The target is a work function of 3.706 eV for NbC (rock salt), with a tolerance of 0.010 eV. The setting to be varied is the thickness of a film with (001) faces. All runs use PBE in GPAW 26.7.0. The choice of setting is limited. A run can be made at 6.7, 9, 11.2 and 13.4 Å only.

We begin at 11.2 Å. The result is 3.671 eV. This is too low. One run does not show which way to go. A second run is therefore made at 13.4 Å. It gives 3.700 eV. The target of 3.706 eV is thus met. The search required two runs.